## Finding a crystal with the required change in volume per atom among lead-doped crystals

Task: among 12 lead-doped crystals, identify one whose change in volume per atom is 4.27 % to within 0.20 %. The change in volume per atom is obtained with PBE calculations in VASP, one crystal at a time. Earlier calculations give the distance to the site's neighbours of each candidate, listed below.

| candidate | crystal structure | defect | mean distance to neighbours (Å) |
|---|---|---|---|
| CaBe2Ge2 | P4/nmm | Pb-doped, cell of 30 atoms | 2.576 |
| GaAs | wurtzite | Pb-doped, cell of 36 atoms | 2.747 |
| Al2Ga2GeO8 | C2/m | Pb-doped, cell of 26 atoms | 2.291 |
| GaInPt | half-Heusler | Pb-doped, cell of 24 atoms | 2.834 |
| Ga2O3 | R-3c | Pb-doped, cell of 40 atoms | 2.287 |
| Ba2NaLiH6 | Fm-3m | Pb-doped, cell of 40 atoms | 2.269 |
| ZnGa2Te4 | I-4 | Pb-doped, cell of 35 atoms | 3.009 |
| BaCaTi2O6 | Pmm2 | Pb-doped, cell of 40 atoms | 2.504 |
| MnPtSb | half-Heusler | Pb-doped, cell of 24 atoms | 2.776 |
| LiNbO3 | R3c | Pb-doped, cell of 40 atoms | 2.522 |
| ZrHfTi2N4 | P2/m | Pb-doped, cell of 32 atoms | 2.441 |
| Al2GaInP4 | P-42m | Pb-doped, cell of 32 atoms | 2.689 |

We are guided by earlier results for lead-doped crystals: where the distance to the site's neighbours is larger, the change in volume per atom is mostly smaller.

Starting with Pb-doped BaCaTi2O6, the calculated change in volume per atom is 1.22 %.

Too low. We therefore take Pb-doped Ba2NaLiH6, whose distance to the site's neighbours is smaller (2.269 Å), and obtain 4.37 %.

That is close enough to the target, so this crystal is the answer.